We want to find, among 15 crystals of space group Pmm2, a crystal with a mean nearest-neighbour distance of 1.8828 Å, allowing 0.0400 Å either way. The mean nearest-neighbour distance is calculated for one candidate after another with SevenNet-0+D3(BJ) in SevenNet. We already have the mean atomic mass for all the candidates, as listed here.

```
candidate,mean atomic mass (u)
BC2N,12
Ti2BrN2F,37
KLaTi2O6,37
ScNbPb2O6,65
Ba2ZrTiO6,51
Zr2TeO3,60
KYSO,44
AlB3N4,14
ScBiO3,60
In2SbAs,107
Zr2SeO3,52
Na2TaNbO6,42
AlB7P8,22
ZrTiN2Cl2,40
CuAuICl,106
```

Earlier results for crystals of space group Pmm2 show that those with a higher mean atomic mass mostly have a larger mean nearest-neighbour distance. We can use this to guide our choice.

Starting with ScBiO3, we get a mean nearest-neighbour distance of 2.1411 Å.

We are above the target, so we go to Ti2BrN2F, whose mean atomic mass of 37 u is lower. This gives 2.1023 Å.

To bring the value down toward the target, we try AlB3N4, with a lower mean atomic mass of 14 u. The result is 1.4992 Å.

If the mean atomic mass and the result were linked by a straight line, the target would sit at about 29 u. We choose AlB7P8, whose mean atomic mass of 22 u is closest, and get 1.8812 Å.

This crystal matches the target closely enough, and the search is complete.